The task is to find the pressure that gives YGa2 (P6/mmm) a density of 6.327 g/cm³, to within 0.020 g/cm³. The density is calculated with PBEsol in the unnamed code. The available runs are limited to 0, 1, 2 and 4 GPa.

Starting at 0 GPa, we obtain 6.254 g/cm³.

At this stage the value is too low. Because pressure raises the density, the search moves to 2 GPa. The result is 6.413 g/cm³.

A linear estimate from the last two runs puts the target near 0.9 GPa. We run at 1 GPa, the closest available setting, and obtain 6.334 g/cm³.

The tolerance is satisfied. The search therefore ends.